## Shear modulus of AlN (wurtzite) as a function of share of Al replaced by Ga

For AlN (wurtzite), the aim is a shear modulus of 108.18 GPa within 0.30 GPa, reached by varying the share of Al replaced by Ga. The runs use PBEsol in the unnamed code. Runs can be carried out at 0, 33.3, 66.7, 83.3 and 100 %, and at no other setting.

The search begins at 0 %, where the result is 119.07 GPa. The value from the first run, made at the end of the available range, is too high. The search accordingly moves to the settings that remain on one side, beginning with 33.3 %, which gives 114.65 GPa.

The last two runs, joined by a straight line, point to roughly 82 %. At 83.3 %, the closest setting that can be used, the result is 108.81 GPa. The last step moved in the right direction but not far enough, so the next run is made at 100 %. It gives 107.15 GPa. No setting in the available range achieves the target of 108.18 GPa within the tolerance. The results for 83.3 % and 100 %, which are neighbours, lie on either side of it. The nearer of the two is 83.3 %, at 108.81 GPa, and a straight line through both results crosses the target at approximately 90 %.